**Reaching a target mean nearest-neighbour distance in ScIn3O6 (R3) by varying the share of In replaced by La**

Goal: a mean nearest-neighbour distance of 2.1274 Å for ScIn3O6 (R3), within 0.0050 Å, by choosing the share of In replaced by La. Method: SevenNet-0, run in SevenNet 0.13.0. Only the settings 0, 33.3, 66.7 and 100 % are open to us.

The first run, at 33.3 %, gives 2.1489 Å. We are above the target. To learn the direction, a second run is needed. At 100 % it gives 2.2393 Å. The value moved away from the target. We switch to the other side, at 0 %, which gives 2.1299 Å. This meets the target within the tolerance. The search took three runs.